### Finding the biaxial strain in the (001) plane at which Bi (Cmce) reaches a target in-plane stress

At which biaxial strain in the (001) plane does the in-plane stress of Bi (Cmce) come to -0.6 GPa, within 0.1 GPa? This was determined from PBE calculations in VASP 6.6.1. Within this study, runs can be made at -1, -0.5, +0.5 and +1 % and at no other setting.

Starting from +1 %, we obtain 0.6 GPa. At this stage the result was too high. It is known that more stretching needs more tensile stress, so -0.5 % was chosen next, giving -0.3 GPa.

At -1 %, the setting closest to the linear estimate of -1.00 %, the result is -0.7 GPa. No further settings were tried, as this value falls within the tolerance. The search thus required three runs.